The question: at which biaxial strain in the (111) plane does the in-plane stress of Sc2Ge2O7 (Fd-3m) reach −3.0 GPa, within 0.5 GPa? We answer it with MACE-MPA-0 calculations in MACE 0.3.16. Only -1.6, -0.8, +0.8 and +1.6 % can be used as settings.

First run: +1.6 %. Result: 5.1 GPa. So far the value is too high. Physics helps here: more stretching needs more tensile stress. The next run therefore uses +0.8 % and gives 2.6 GPa. A straight line through the last two runs reaches the target at about −0.99 %. The nearest available setting is −0.8 %. It gives −2.8 GPa. The tolerance is met, and no further run is needed.